The task is to find the biaxial strain in the (001) plane at which ScNiBi (half-Heusler) has a density of 8.691 g/cm³, to within 0.010 g/cm³. Each run uses PBE in GPAW. Runs can only be done at -2.4, -1.6, -0.8 and 0 %. Nothing in between is available.

A first run at -0.8 % gives a value of 8.600 g/cm³. We know that stretching a crystal usually lowers its density. With the value so far too low, the next setting to try is -1.6 %. It gives 8.695 g/cm³. This meets the tolerance, which ends the search after two runs.